For Si5SnC6 (Cm), the band gap depends on the biaxial strain in the (001) plane. Runs with PBE in VASP 6.6.1 find the biaxial strain in the (001) plane that gives 1.34 eV, within 0.01 eV. Runs are possible only at -3, -2, -1 and 0 %.

At 0 %, the first run gives 1.37 eV. The value from the first run is too high. That run used an extreme setting, so only one direction is left. We take -2 % next. The result is 1.28 eV. A linear estimate from the last two runs gives about -0.7 %. The run is made at -1 %, the nearest setting. Result: 1.34 eV. This is close enough. The search stops.

Each run described above appears in the table, in the order in which it was made.

```
strain (%)  band gap (eV)
0                    1.37
-2                   1.28
-1                   1.34
```